## Search among crystals that contain germanium for a given elastic constant C44

Problem: which of 12 crystals that contain germanium has an elastic constant C44 of 23.0 GPa, within 3.0 GPa? The elastic constant C44 is calculated with PET-OMat-S in UPET, one candidate at a time.

The table gives the volume per atom of the candidates, taken from earlier calculations.

```
candidate	volume per atom (Å³)
ZnAgAuGeTe4 (I-4)	31.2
Hf4Pt7Ge6 (Im-3m)	17.0
Fe2Co4GePb (P4/mmm)	12.9
Ge3Sb4 (P6_3/m)	34.1
TaNbGe (I4/mmm)	17.6
FeCo3Si3Ge (R3)	11.3
Ge7Sn8C (F-43m)	28.1
NiPtGe (I-4m2)	15.4
Ti3V3Si2Ge (P-62m)	14.8
Ge8Te4SeS3 (R-3m)	23.9
Cu2AgGe (Heusler)	14.6
TiMnRhGe (F-43m)	13.4
```

The choice is guided by earlier results for crystals that contain germanium: in these, a larger volume per atom mostly comes with a lower elastic constant C44.

We start with Fe2Co4GePb. The result is 74.7 GPa. Too high, so a larger volume per atom is chosen: Ge7Sn8C, at 28.1 Å³. Result: 35.2 GPa. The linear estimate from the last two results is a volume per atom of about 32.8 Å³. The closest remaining candidate is Ge3Sb4, at 34.1 Å³, which gives 12.2 GPa. Fitting a straight line to the last two results gives a volume per atom of roughly 31.3 Å³. Of those left, ZnAgAuGeTe4 (31.2 Å³) is nearest, and its value is 22.4 GPa. With 22.4 GPa, ZnAgAuGeTe4 fulfils the condition after four runs.